My target is a mean nearest-neighbour distance of 2.57 Å for SnSeS (single layer), with a tolerance of 0.01 Å. I vary the share of Sn replaced by Ge and calculate each setting with PBE in GPAW 26.7.0. Runs are possible only at 0, 25, 50, 75 and 100 %, so the answer has to come from these settings.

I started at 0 %, which gives 2.65 Å. Since the first value, taken at one end of the available settings, was too high, the remaining candidates all lie on a single side. Next comes 50 %, and it gives 2.54 Å. On a linear estimate through the last two runs, the target lies at about 36 %. I used 25 %, the nearest available, and obtained 2.57 Å. Since this is within the tolerance, no further runs were needed.